### The density of CoPt3Si3Ge (Pm) and the pressure needed to reach a given value

Our aim is to find the pressure at which CoPt3Si3Ge (Pm) has a density of 11.30 g/cm³, within 0.02 g/cm³. To this end we carry out a series of MACE-MPA-0 calculations in MACE 0.3.16. In answering this, we are restricted to the settings at which a run can be made, namely 0, 2, 4 and 8 GPa.

The search opens with a run at 4 GPa, which gives 11.53 g/cm³. To correct a value that is too high, we use the fact that pressure raises the density. It points to 2 GPa as the next setting, for which we find 11.41 g/cm³. Fitting a straight line to the last two points, we expect the target at about 0.2 GPa, so the next run is at 0 GPa, the nearest available setting. It yields 11.29 g/cm³. This meets the target of 11.30 g/cm³ within the tolerance, which brings the search to an end.